This search looks for the biaxial strain in the (001) plane at which the mean nearest-neighbour distance of ZrHf4N5 (I4/m) comes to 2.240 Å, to within 0.002 Å. r2SCAN calculations, run in VASP. We can compute at -1.6, -0.8, 0, +0.8 and +1.6 %, and at no setting in between.

At -0.8 % the result is 2.225 Å.

As stretching a crystal usually moves its atoms apart, a value that is too low calls for a step toward +0.8 %. That run gives 2.250 Å.

Drawing a line through the last two results gives about +0.16 %. At 0 % the result is 2.239 Å.

The target is met within tolerance after three runs. No further runs.